Among 13 films that contain phosphorus, I searched for one whose ionisation energy is 2.7 eV to within 0.1 eV. Each candidate was calculated separately with PBE in VASP 6.6.1. The table below gives the mean nearest-neighbour distance of each candidate, taken from earlier calculations.

```
candidate,crystal structure,film,mean nearest-neighbour distance (Å)
Ga4InP5(100),Imm2,4.0 Å,2.33
AlGaPN(11-20),P3m1,10.6 Å,2.00
In3BiP2(100),–,"7 Å, P at the surface",2.71
GaP(11-20),R-3m,5.8 Å,2.29
Al2Ga2PN3(110),Fmm2,11.9 Å,1.95
In5SbAsP3(11-20),R3m,8.7 Å,2.61
Ga2SbP(11-20),P3m1,6.2 Å,2.44
Al2GaAs2P(010),–,"12 Å, P at the surface",2.42
In3SbP2(11-20),P3m1,4.4 Å,2.57
K3P(0001),P6_3/mmc,5.1 Å,3.42
GaIn2As2P(100),Imm2,6.3 Å,2.49
In5As4P(100),I-4m2,6.5 Å,2.64
Na3P(0001),P6_3/mmc,17.5 Å,2.90
```

To choose among the candidates, I rely on earlier results for films that contain phosphorus, which show that those with a larger mean nearest-neighbour distance mostly have a lower ionisation energy.

I began with In3BiP2(100), whose ionisation energy I calculated as 4.4 eV.

To bring the value down, I picked K3P(0001), with a larger mean nearest-neighbour distance (3.42 Å), and got 2.1 eV.

The result is below the target. Next came Na3P(0001), with a smaller mean nearest-neighbour distance of 2.90 Å, which gave 2.7 eV.

With this result inside the tolerance, I have found the crystal, after three runs.